## Searching crystals that contain indium for a target band gap

The task is to find, among 8 crystals that contain indium, one with a band gap of 1.8 eV within 0.1 eV. Candidates are calculated one after another using PBE+D3 in ABINIT. Structural relaxation was done beforehand, with PBEsol. The following table gives the known mean atomic mass for each candidate.

```
candidate    structure  mean atomic mass (u)
Ga2InN3          I-4m2                    49
GaIn3O6             R3                    51
Al3InP4          P-43m                    40
InAlSb2         Pmc2_1                    96
AlGaInSb3         Imm2                    96
InAlN2          Pmc2_1                    42
AlInP2          Pmc2_1                    51
InP        zinc blende                    73
```

To guide the choice, we rely on earlier results for crystals that contain indium: where the mean atomic mass is higher, the band gap is mostly smaller.

Our first candidate, InP, gives 0.6 eV. Since the value is too low, we try Al3InP4, whose mean atomic mass is lower at 40 u. The result is 1.8 eV. As this falls within the tolerance, the search ends with this crystal, after two runs in total.